The objective is an electron affinity of 4.01 eV for AgGaS2 (I-42d), to within 0.01 eV, by adjusting the thickness of a film with (110) faces. Each run is a PBE+D3(BJ) calculation in SIESTA 5.4.2. All crystal structures had been relaxed with r2SCAN before the present calculations were made. Only the following settings can be evaluated: 6, 8, 10 and 12 Å.

The search begins at 8 Å, which gives 3.97 eV. With the value too low and only one run available, the correct direction is unknown. A run at 10 Å gives 4.01 eV. This meets the tolerance, and the search is complete after two runs.